Task: find the pressure that gave Ga2Cu2Se3S (C2) a mean nearest-neighbour distance of 2.2888 Å, to within 0.0020 Å. The calculations were done with PET-OMat-S+D3(BJ) in UPET. Only 0, 1, 2, 3 and 4 GPa were open to calculation, so the answer had to be chosen from among these values.

The first run, at 0 GPa, gave 2.3255 Å. Given a value that was too high, and given that pressure usually brings the atoms closer together, the search moved to 1 GPa. The calculation returned 2.3146 Å. Treating the last two results as lying on a straight line gave an estimate of about 3.4 GPa, so the next run was made at 3 GPa, yielding 2.2946 Å. The linear estimate from the last two runs was about 3.6 GPa. The closest setting available was 4 GPa, and it gave 2.2855 Å. The search stopped at the neighbouring settings 3 GPa and 4 GPa. Their results enclosed the target of 2.2888 Å, yet neither came within the tolerance. Of the two, 4 GPa came closer, giving 2.2855 Å. Interpolating in a straight line gave an estimate of about 3.6 GPa.